### Pressure as a control on the lattice parameter c of CoSe (NiAs type)

We search for the pressure that brings the lattice parameter c of CoSe (NiAs type) to 5.1469 Å, with a tolerance of 0.0030 Å. Each run uses PBE in GPAW 26.7.0. The calculations can be set up for the following settings and no others: 0, 1.5, 3 and 6 GPa.

We start at 0 GPa and obtain 5.2130 Å. It is known that pressure usually shortens the lattice parameters. The value so far is too high, so the next run uses 3 GPa, with a result of 5.1783 Å. A straight line through the last two points hits the target at about 5.7 GPa. At 6 GPa, the closest available, we obtain 5.1473 Å. The value is close enough to the target, so the search ends after three runs.